Calculations with BEEF-vdW in VASP 6.6.1 are used to search 9 crystals that contain gallium for a maximum zone-centre phonon frequency without LO shift of 423.36 cm⁻¹, within 20.00 cm⁻¹. One candidate is calculated at a time.

Values of the mean nearest-neighbour distance from earlier calculations are available for all candidates and are tabulated below.

```
candidate,structure,mean nearest-neighbour distance (Å)
AlGaIn2Se4,I-42m,2.639
GaFe2Co,F-43m,2.493
Y3GaO,Pm-3m,2.553
LaGa2,I4_1/amd,2.797
AlGaIn2Sb4,P-4m2,2.771
YGaO3,cubic perovskite,2.081
LuGaO3,cubic perovskite,2.075
AlGaIn2P4,P-4m2,2.450
GaInAs2,P3m1,2.559
```

Within crystals that contain gallium, earlier results show a lower maximum zone-centre phonon frequency without LO shift for most of those with a larger mean nearest-neighbour distance. This serves as a guide in choosing among the candidates.

A first calculation, for AlGaIn2Se4, gives 351.88 cm⁻¹. Since the result falls short of the target, the next candidate should have a smaller mean nearest-neighbour distance. This is Y3GaO (2.553 Å), which gives 414.96 cm⁻¹. The crystal sought has thus been found after two runs.